At which biaxial strain in the (001) plane does SiGe5 (Imm2) reach a volume per atom of 22.698 Å³, within 0.030 Å³? We answer this with PBEsol calculations in the unnamed plane-wave code. Only the settings -0.75, 0, +0.75 and +1.5 % are available for runs.

At 0 %, the first result is 22.280 Å³. Next comes +0.75 %, chosen because stretching a crystal usually gives it more volume and the value so far is too low. This run gives 22.486 Å³. Next, a linear estimate: about +1.52 %. The nearest available setting is +1.5 %, and it gives 22.691 Å³. That is close enough to the target of 22.698 Å³, and the search stops here.

Each of the runs just described is listed below, in the order in which it was made.

```
strain (%)  volume per atom (Å³)
0                         22.280
0.75                      22.486
1.5                       22.691
```